We look for a crystal with a Fermi velocity of 2.9 ×10⁵ m/s, within 0.3 ×10⁵ m/s, among 13 crystals of space group Cmmm, calculating one candidate after another with PBE in FLEUR. Each structure had first been relaxed with LDA, a separate method from that used for the calculations themselves. What we do know beforehand is the mean atomic mass of every candidate, as follows.

<table>
<tr><th>candidate</th><th>mean atomic mass (u)</th></tr>
<tr><td>CoMo3</td><td>86.7</td></tr>
<tr><td>LiAg3</td><td>82.6</td></tr>
<tr><td>HfSi</td><td>103.3</td></tr>
<tr><td>Ag3Pd</td><td>107.5</td></tr>
<tr><td>Ag3Au</td><td>130.1</td></tr>
<tr><td>Fe3Co</td><td>56.6</td></tr>
<tr><td>Ag3Pt</td><td>129.7</td></tr>
<tr><td>CoRu3</td><td>90.5</td></tr>
<tr><td>ZnAg3</td><td>97.2</td></tr>
<tr><td>MnFe3</td><td>55.6</td></tr>
<tr><td>CoCu3</td><td>62.4</td></tr>
<tr><td>TaW</td><td>182.4</td></tr>
<tr><td>FeRu</td><td>78.5</td></tr>
</table>

Among crystals of space group Cmmm, a higher mean atomic mass has usually gone hand in hand with a higher Fermi velocity. That pattern steers the search.

The search opens with FeRu, and the result is 3.9 ×10⁵ m/s.

That is too high, so the next candidate should have a lower mean atomic mass: CoCu3, with 62.4 u. It gives 4.1 ×10⁵ m/s.

CoCu3 goes the wrong way, which shows that the mean atomic mass alone does not decide the outcome. The search continues. Since the value is above the target, a crystal with a lower mean atomic mass comes next. MnFe3, whose mean atomic mass is 55.6 u, yields 3.0 ×10⁵ m/s.

With that result, the search has found its crystal, after three runs.